**Choosing among films with (110) faces that contain tellurium to match a set ionisation energy**

The question here is which of 13 films with (110) faces that contain tellurium has an ionisation energy of 5.834 eV, to within 0.080 eV. We calculate the ionisation energy for one candidate at a time with HSE06 in VASP. The crystal structures were relaxed beforehand with PBE.

Earlier calculations provide the band gap for every candidate, shown here.

\begin{tabular}{lrrr}
\hline
candidate & crystal structure & film & band gap (eV) \\
\hline
Si7Te2S12(110) & – & 14 Å, Te at the surface & 2.503 \\
Ba2Te3(110) & I4\_1md & 9.4 Å & 1.588 \\
Ga2Ag2TeS3(110) & – & 8 Å, Te at the surface & 2.617 \\
GaCuTe2(110) & I-42d & 8.6 Å & 1.672 \\
MgTe(110) & zinc blende & 16.1 Å & 3.212 \\
LiInTe2(110) & I-42d & 9.2 Å & 2.435 \\
BaTe(110) & rock salt & 12.5 Å & 1.949 \\
CdTe(110) & zinc blende & 9.4 Å & 2.148 \\
HgTe(110) & zinc blende & 11.8 Å & 0.902 \\
ZnTe(110) & zinc blende & 8.7 Å & 2.623 \\
HfSiTe4(110) & Cmc2\_1 & 11.4 Å & 0.915 \\
Zn3TeSe2(110) & – & 12 Å, Te at the surface & 2.269 \\
Sn4PbTe5(110) & I4/mmm & 12.9 Å & 0.964 \\
\hline
\end{tabular}

For films with (110) faces that contain tellurium, previous results suggest that the ionisation energy is usually higher when the band gap is larger. This steers the search.

For HgTe(110), the first candidate, the calculated ionisation energy is 5.348 eV. This is below the target, so we move to a crystal with a larger band gap, namely Ba2Te3(110) (1.588 eV), which gives 4.830 eV. The result for Ba2Te3(110) has moved away from the target, against the rule of thumb, so the band gap is clearly not all that counts. The search continues. Since the value is too low, a crystal with a larger band gap comes next. That is ZnTe(110), at 2.623 eV, and it yields 5.759 eV. This crystal is the one sought, which ends the search after three runs.